### Searching crystals of space group Pm for a wanted minimum direct gap

This entry searches 11 crystals of space group Pm for one with a minimum direct gap of 3.07 eV, allowing 0.10 eV. I calculate candidates in turn with r2SCAN+rVV10, using VASP 6.6.1. All structures had first been relaxed using PBE. The candidates and their known mean atomic masses are:

| candidate | mean atomic mass (u) |
|---|---|
| GaAl3N4 | 25.8 |
| TaSbS5 | 66.1 |
| Hg2Pb2Se3S | 135.6 |
| YScAl2N4 | 30.5 |
| YAlGa2N4 | 38.9 |
| BaSrTi2O6 | 41.7 |
| In8As3P5 | 81.1 |
| AlGaIn4P6 | 61.8 |
| Ga8As3P5 | 58.6 |
| Si13Ge3 | 36.4 |
| Si2GeN4 | 26.4 |

The choice is guided by earlier results for crystals of space group Pm. In these, crystals with a higher mean atomic mass mostly have a smaller minimum direct gap.

Starting with In8As3P5, the minimum direct gap is 0.48 eV. The result is below the target. I turn to a crystal with a lower mean atomic mass, GaAl3N4 (25.8 u), which gives 3.91 eV. The last two results, on a straight line, call for a mean atomic mass near 39.3 u. YAlGa2N4 comes closest with 38.9 u and gives 2.36 eV. A straight line through the last two results puts the target at a mean atomic mass of about 32.9 u. Of those left, YScAl2N4 comes nearest (30.5 u). It gives 3.07 eV. So this is the crystal that fits the target of 3.07 eV. The search ends after four runs.